## Finding the right pressure for a chosen Young's modulus in MgGeO3 (R-3)

We look for the pressure that gives MgGeO3 (R-3) a Young's modulus of 256.4 GPa, within 2.0 GPa. Each run is a PET-OMAD-S calculation in UPET. Runs were possible at a fixed set of settings only. These were 0, 4, 8 and 12 GPa.

We start at 0 GPa. The result is 240.8 GPa. The search began at an extreme setting. The result came out too low. Only settings on one side can raise it, so 8 GPa is next. The new value is 272.8 GPa. Draw a straight line through the last two points. It reaches the target near 3.9 GPa. At 4 GPa, the nearest option, the result is 256.1 GPa. That meets the target of 256.4 GPa, so the search is over.